Target: lattice parameter b of 6.4831 Å for PtSnSe4 (single layer), within 0.0100 Å. Setting to vary: share of Se replaced by S. Calculations with PBEsol in GPAW. The available settings are 0, 25, 50, 75 and 100 %. Nothing in between can be run.

Initial setting 75 %. Got 6.2785 Å. Value too low so far. Direction unknown, so tried 100 %. Got 6.2051 Å. From a straight line through the last two results: about 5 %. Nearest setting, 0 %, gives 6.4859 Å. That is within the tolerance. We stop here.

The runs above, listed in order:

```
share replaced (%)   b (Å)
75                  6.2785
100                 6.2051
0                   6.4859
```